A crystal with a set maximum gap near the Fermi level, sought among point defects in crystals that contain tellurium

Among 8 point defects in crystals that contain tellurium, we seek one with a maximum gap near the Fermi level of 0.58 eV (within 0.01 eV). Candidates are calculated singly, with WC in SIESTA, until one meets this.

The following table shows the distance to the site's neighbours of the candidates, as found in earlier calculations.

| candidate | crystal structure | defect | mean distance to neighbours (Å) |
|---|---|---|---|
| Ga2TeSe | – | 25% Sb, sheet | 2.701 |
| Bi2Sb2Te3S3 | – | Ti-doped, sheet, cell of 20 atoms | 2.741 |
| KLiTe | P4/nmm | 25% Co, +1.5% biaxial strain in the (001) plane | 2.726 |
| Cd5Te4S | R3m | I-doped, cell of 30 atoms | 3.031 |
| Na6MnTe4 | P6_3mc | 12.5% Sb | 2.636 |
| ScTeI | – | 25% Sb, sheet | 2.878 |
| Zn5TeSe2S2 | I-4m2 | 20% Al | 2.358 |
| CdTe | wurtzite | 12.5% Al | 2.743 |

Earlier results for point defects in crystals that contain tellurium show that those with a larger distance to the site's neighbours mostly have a smaller maximum gap near the Fermi level. This guides the choice of the next candidate.

First, I-doped Cd5Te4S is calculated, giving 0.30 eV.

That is too low, so the next candidate is a crystal with a smaller distance to the site's neighbours: CdTe with 12.5% Al, whose distance to the site's neighbours is 2.743 Å. It gives 0.58 eV.

This crystal meets the requirement, and the search is complete.